# Search among crystals of two elements for a wanted maximum zone-centre phonon frequency without LO shift

We searched 11 crystals of two elements for one with a maximum zone-centre phonon frequency without LO shift of 150.64 cm⁻¹, within 20.00 cm⁻¹, calculating the maximum zone-centre phonon frequency without LO shift of each candidate in turn with PBE in Quantum ESPRESSO 7.5. Before the search began, we collected the mean nearest-neighbour distance of each candidate from earlier calculations, as shown in the table.

<table>
<tr><th>candidate</th><th>structure</th><th>mean nearest-neighbour distance (Å)</th></tr>
<tr><td>NaH</td><td>rock salt</td><td>2.4172</td></tr>
<tr><td>LiAl</td><td>Fd-3m</td><td>2.7497</td></tr>
<tr><td>BaS</td><td>rock salt</td><td>3.2192</td></tr>
<tr><td>Li2O</td><td>Pn-3m</td><td>1.8046</td></tr>
<tr><td>InAs</td><td>rock salt</td><td>2.8735</td></tr>
<tr><td>SiGe</td><td>rock salt</td><td>2.6220</td></tr>
<tr><td>AuPd</td><td>CsCl type</td><td>2.7873</td></tr>
<tr><td>MgS</td><td>zinc blende</td><td>2.4669</td></tr>
<tr><td>SiO2</td><td>P6_222</td><td>1.6209</td></tr>
<tr><td>TiC</td><td>zinc blende</td><td>2.0476</td></tr>
<tr><td>AuPd3</td><td>Cu3Au type</td><td>2.8264</td></tr>
</table>

The choice of the next candidate followed earlier results for crystals of two elements, in which a larger mean nearest-neighbour distance was mostly accompanied by a lower maximum zone-centre phonon frequency without LO shift. The calculation for the first candidate, TiC, gave 545.96 cm⁻¹. Since the value was too high, the next candidate had a larger mean nearest-neighbour distance. This was SiGe, with a mean nearest-neighbour distance of 2.6220 Å, and it gave 192.16 cm⁻¹. From the last two results, a linear estimate pointed to a mean nearest-neighbour distance of about 2.6894 Å. Among the remaining candidates, LiAl was closest, with 2.7497 Å, and its result was 361.33 cm⁻¹. Against expectation from the rule of thumb, the value for LiAl moved away from the target, so other factors besides mean nearest-neighbour distance played a part. The search was continued. Because the last result was too high, BaS, with a larger mean nearest-neighbour distance of 3.2192 Å, was calculated next and gave 136.71 cm⁻¹. The calculation for BaS gave 136.71 cm⁻¹, which met the target of 150.64 cm⁻¹. In total, four runs were needed.